Which of 11 crystals of space group P6_3/mmc has a linear thermal expansion coefficient at 300 K of 14.90 ×10⁻⁶/K, within 0.50 ×10⁻⁶/K? We calculate the linear thermal expansion coefficient at 300 K for one candidate at a time, with PBEsol in VASP 6.6.1. Earlier calculations give the bulk modulus of each candidate. The table lists them.

| candidate | bulk modulus (GPa) |
|---|---|
| Li3Sb | 29.9 |
| KZnP | 41.4 |
| MoC | 292.6 |
| KCuTe | 33.2 |
| ScOs2 | 258.6 |
| GaInO3 | 186.1 |
| SrCuP | 73.4 |
| NaNbS2 | 83.1 |
| LiNbO2 | 165.6 |
| BaLiSb | 33.0 |
| Li2CuP | 65.9 |

The choice follows a trend seen in earlier results for crystals of space group P6_3/mmc. In these crystals, the linear thermal expansion coefficient at 300 K mostly falls as the bulk modulus rises. A higher bulk modulus usually means a smaller linear thermal expansion coefficient at 300 K.

The search begins with MoC. The calculation gives 3.74 ×10⁻⁶/K. The result is below the target. We turn to a crystal with a lower bulk modulus: NaNbS2, at 83.1 GPa. Its result is 11.20 ×10⁻⁶/K. That falls short. Next is Li3Sb, whose bulk modulus is lower at 29.9 GPa. The calculation yields 17.94 ×10⁻⁶/K. A linear estimate puts the ideal bulk modulus at about 53.9 GPa. Among those left, Li2CuP is nearest with 65.9 GPa. It gives 16.37 ×10⁻⁶/K. Draw a straight line through the last two points. It reaches the target at a bulk modulus of roughly 99.6 GPa. SrCuP, at 73.4 GPa, is the closest match left. It gives 13.27 ×10⁻⁶/K. The search has not found the crystal it was after. Its bulk modulus should be between 65.9 GPa and 73.4 GPa, judging by the results so far and by the rule that steered the search. None of the candidates not yet tried lies there. The nearest result was for Li2CuP, at 16.37 ×10⁻⁶/K.